Calculations with r2SCAN, run in the unnamed code, are used to find the share of Ti replaced by Cr that brings the volume per atom of TiN (rock salt) to 9.40 Å³, allowing 0.03 Å³ either way. The choice is limited, as the calculations can be carried out only at 0, 25, 50, 75 and 100 %.

The opening run is made at 0 % and returns 9.48 Å³. The search began at an extreme setting, and the result came out too high. That leaves settings on one side only. Trying 50 % next gives 9.22 Å³. The linear estimate from the two latest runs is about 15 %. Running at 25 %, the nearest possible setting, gives 9.34 Å³. No available setting hits the target. The neighbouring settings 0 % and 25 % bracket 9.40 Å³, yet both miss it by more than the tolerance allows. The nearest result comes from 25 %, with 9.34 Å³. Interpolating linearly between them puts the target at roughly 14 %.

The full sequence of calculations, as described above, is set out in the table below.

| share replaced (%) | volume per atom (Å³) |
|---|---|
| 0 | 9.48 |
| 50 | 9.22 |
| 25 | 9.34 |